The aim is to identify which of 10 crystals of two elements has an effective electron mass of 0.227 mₑ, within 0.020 mₑ. The effective electron mass is calculated for one candidate at a time, using PW91 in FLEUR. The atomic positions and cell parameters were fixed at the result of a preceding relaxation with PBE. The table below lists the previously calculated minimum direct gap for each of the candidates.

```
candidate  structure  minimum direct gap (eV)
CaF2        fluorite                    7.418
SnC         wurtzite                    0.778
MgF2          rutile                    6.858
MgO        rock salt                    4.488
AlH3            R-3c                    2.252
ZnTe        wurtzite                    1.057
MgH2          rutile                    4.571
MgTe        wurtzite                    2.356
CdF2          rutile                    2.915
GaN         wurtzite                    1.716
```

Earlier results for crystals of two elements show that those with a larger minimum direct gap mostly have a larger effective electron mass. This relation is used to guide the choice of candidates.

The search begins with AlH3. Its effective electron mass is calculated to be 0.306 mₑ. This is too high, so a crystal with a smaller minimum direct gap is chosen next: ZnTe, with a minimum direct gap of 1.057 eV. It gives 0.078 mₑ. Fitting a straight line to the last two points gives a minimum direct gap of roughly 1.838 eV for the target. Among the candidates left, GaN (wurtzite), with 1.716 eV, is closest. Its result is 0.156 mₑ. After three runs, the workflow stops with no result in the required range. The selection rule, applied to the values computed so far, indicates a minimum direct gap between 1.716 eV and 2.252 eV for the wanted crystal. None of the candidates not yet computed lies in this range. The value closest to it is 0.156 mₑ, obtained for GaN (wurtzite).